Our goal is a crystal with a minimum direct gap of 5.7 eV, allowing 0.1 eV either way. There are 9 crystals of three elements to choose from, and each calculation, done with r2SCAN in the unnamed plane-wave code, covers one of them. From earlier calculations we already know the mean nearest-neighbour distance of every candidate:

```
candidate	structure	mean nearest-neighbour distance (Å)
Si2GeO6	C2	1.63
PbTiO3	cubic perovskite	2.13
HfGeO4	Pmn2_1	1.94
RuPSe	P2_1/c	2.39
Al3InO6	R-3	1.89
GaIn2As3	I-4m2	2.56
ScGaN2	P-4m2	2.01
Al5Sb4As	I-4	2.57
LaScSe3	Pnma	2.74
```

To choose the next candidate, we use a trend from earlier results for crystals of three elements: where the mean nearest-neighbour distance is larger, the minimum direct gap is mostly smaller.

1. Starting with Al3InO6, we get 4.7 eV.
2. Since the result is too low, Si2GeO6 comes next. Its mean nearest-neighbour distance of 1.63 Å is smaller. The calculation gives 5.7 eV.

The result is close enough, so the search can stop here with this crystal.